## Tuning the electron affinity of ZnCd2Se2S (I-4m2) through the thickness of a film with (100) faces

At what thickness of a film with (100) faces does the electron affinity of ZnCd2Se2S (I-4m2) reach 4.10 eV, within 0.03 eV? Calculations with PBE in the unnamed plane-wave code answer the question. Runs were possible at a fixed set of values, namely 4.2, 6.3, 8.4 and 10.5 Å.

A first run at 8.4 Å returns 4.25 eV.
So far the value is too high. To learn which way to move, we also run at 4.2 Å. That gives 3.77 eV.
Between 4.2 Å and 8.4 Å, the value crosses the target. The next step is 6.3 Å, within that interval. It returns 4.10 eV.
That counts as a match for 4.10 eV. The search stops after three runs.